# Searching among crystals of two elements for a wanted band gap

In this part I wanted to find out which of 11 crystals of two elements has a band gap of 3.408 eV, within 0.200 eV. I calculated the band gap for one candidate at a time with PBE+D3(BJ) in VASP. The atomic positions and cell shapes come from a relaxation that I had done before with PBEsol.

The table below lists the mean atomic mass of each candidate, which was already known.

| candidate | mean atomic mass (u) |
|---|---|
| GeO2 (C222_1) | 34.88 |
| Ga13C2 (R-3m) | 62.03 |
| SnO2 (P3_221) | 50.24 |
| Si5C3 (Cm) | 22.06 |
| AlN (wurtzite) | 20.49 |
| Rb2S3 (Cmc2_1) | 53.42 |
| InAu4 (P-6m2) | 180.54 |
| CdO (rock salt) | 64.20 |
| Si3N4 (P6_3/m) | 20.04 |
| BP (zinc blende) | 20.89 |
| GaP (wurtzite) | 50.35 |

Among crystals of two elements, a higher mean atomic mass mostly goes with a smaller band gap, according to earlier results. This helped me decide which candidate to try.

The first candidate I calculated was GaP, and its band gap came out as 1.387 eV. Because the result was too low, I looked for a lower mean atomic mass and chose Si3N4 at 20.04 u. I got 4.314 eV. A straight line through the last two results puts the target at a mean atomic mass of about 29.42 u. Of the candidates left, GeO2 (34.88 u) comes nearest, and it gave 3.478 eV. I took this crystal as the answer, having made three runs.